**A screen of crystals that contain aluminium by effective hole mass**

Which of 8 crystals that contain aluminium has an effective hole mass of 0.557 mₑ, within 0.050 mₑ? This is answered by calculating the effective hole mass of one candidate at a time, with optB88-vdW in VASP. The calculations use structures that had first been relaxed with PBE.

Earlier calculations give the band gap for every candidate, as shown in the following table.

| candidate | structure | band gap (eV) |
|---|---|---|
| ScAl2GaN4 | Pm | 2.90 |
| Y2Sc2AlInN6 | C2 | 1.15 |
| Al3Ga2BN6 | P3m1 | 2.89 |
| Sc2AlGaN4 | Pm | 2.70 |
| Al7Sb3As4 | R3m | 0.49 |
| Al3AsP2 | I-4m2 | 1.61 |
| Sc2Al3BN6 | P3m1 | 2.27 |
| Al5AsP4 | Imm2 | 1.54 |

Earlier results for crystals that contain aluminium show that those with a larger band gap mostly have a larger effective hole mass. This guides the choice of candidates.

The search begins with ScAl2GaN4, which gives 2.977 mₑ.

The last result is too high, so a crystal with a smaller band gap is next: Al7Sb3As4, whose band gap is 0.49 eV. It gives 0.248 mₑ.

To bring the result up, the search picks a crystal with a larger band gap: Y2Sc2AlInN6 (1.15 eV). It gives 0.531 mₑ.

This crystal fits the search, and no further candidates are needed.